Which of the crystals of space group I4mm has the wanted mean nearest-neighbour distance

We look for a crystal with a mean nearest-neighbour distance of 2.0032 Å, allowing 0.0300 Å. There are 14 candidates, all crystals of space group I4mm. The calculations use MACE-MPA-0 in MACE 0.3.16, one candidate at a time. The mean atomic mass of each candidate is already known:

| candidate | mean atomic mass (u) |
|---|---|
| HfZn3SnO7 | 50.44 |
| YSc3Al3N7 | 28.77 |
| AlCuAg | 66.13 |
| CoCuRu | 74.52 |
| EuGa3Pt | 111.24 |
| Ca4SbAs | 59.50 |
| Ca3HfCrO7 | 38.56 |
| Al3CuRu | 49.11 |
| Cu6PbO5 | 55.71 |
| BaSr3Ta2In2O12 | 59.19 |
| KNa2LiO2 | 20.67 |
| WGeO5 | 48.07 |
| Fe2CoNi2 | 57.60 |
| Ba3HfTiO7 | 62.53 |

The rule for crystals of space group I4mm is simple. A higher mean atomic mass mostly comes with a larger mean nearest-neighbour distance. So mean atomic mass guides the search.

The first candidate is BaSr3Ta2In2O12. Its mean nearest-neighbour distance comes out as 2.1764 Å.

That is too high. So a crystal with a lower mean atomic mass is next: WGeO5, with 48.07 u. It gives 1.8274 Å.

A straight line through the last two results puts the target at a mean atomic mass of about 53.67 u. Of those left, Cu6PbO5 comes nearest, with 55.71 u. It gives 2.0226 Å.

The result meets 2.0032 Å. This is the crystal we sought, found after three runs.